## Picking a crystal with a given volume per atom from crystals that contain strontium

This search goes through 11 crystals that contain strontium to find one with a volume per atom of 13.121 Å³, within 0.600 Å³. The volume per atom is calculated for one candidate at a time, using MACE-MPA-0 in MACE 0.3.16. For each candidate the mean atomic mass is already available:

```
candidate,mean atomic mass (u)
SrO2 (I4/mmm),39.87
Sr2ZrPbO6 (Pmm2),56.97
Sr2ZnPd2 (C2/c),90.69
BaSrCeSnO6 (Pmmm),57.98
Sr4AlGa3Si4H4 (P3m1),43.94
SrAl2InSb (P3m1),75.63
SrCaTi2O6 (I-42m),31.94
Sr2NbBiO6 (I4/m),57.31
Sr3Ti2O7 (I4/mmm),39.22
Sr2RuSnO6 (P4/mbm),49.10
SrCd2Sb2 (P-3m1),111.19
```

Among crystals that contain strontium, a higher mean atomic mass has mostly gone together with a larger volume per atom in earlier results, which helps guide the choice here. The first candidate, Sr2NbBiO6, gives 15.384 Å³. That is too high. The next candidate, Sr2RuSnO6, has a lower mean atomic mass (49.10 u) and gives 13.137 Å³. This crystal meets the target of 13.121 Å³ within the tolerance, and the search ends.